Finding the strain along [100] under uniaxial stress that gives SrCaRu2O6 (I-42m) a chosen volume per atom

The question is at which strain along [100] under uniaxial stress the volume per atom of SrCaRu2O6 (I-42m) reaches 12.024 Å³, within 0.010 Å³. Calculations with SevenNet-l3i5 in SevenNet 0.13.0 answer it. Each run must use one of the settings -3, -1.5, 0, +1.5 and +3 %.

The search starts at 0 %. The value there is 12.180 Å³. The result up to now is too high. The relevant fact is that stretching a crystal usually gives it more volume. This points toward −1.5 %. At −1.5 % the value is 12.108 Å³. The last two runs define a straight line. It meets the target at about −3.3 %. At −3 %, the nearest setting, the value is 12.030 Å³. This is close enough to the target. No further runs are needed.

All runs described above appear in the following table. They are given in the order of execution.

| strain (%) | volume per atom (Å³) |
|---|---|
| 0 | 12.180 |
| −1.5 | 12.108 |
| −3 | 12.030 |